Na3Sb (P6_3/mmc): steering its lattice parameter c with the pressure

We look for the pressure that gives Na3Sb (P6_3/mmc) a lattice parameter c of 9.442 Å, within 0.020 Å, using CHGNet 0.3.0 calculations in the chgnet package. The available runs cover 0, 0.5, 1 and 1.5 GPa and nothing in between.

The search opens at 0.5 GPa, where the result is 9.537 Å. It is known that pressure usually shortens the lattice parameters. With the current value too high, the search moves to 1 GPa and obtains 9.430 Å. The value meets the target of 9.442 Å within the tolerance. The search is complete after two runs.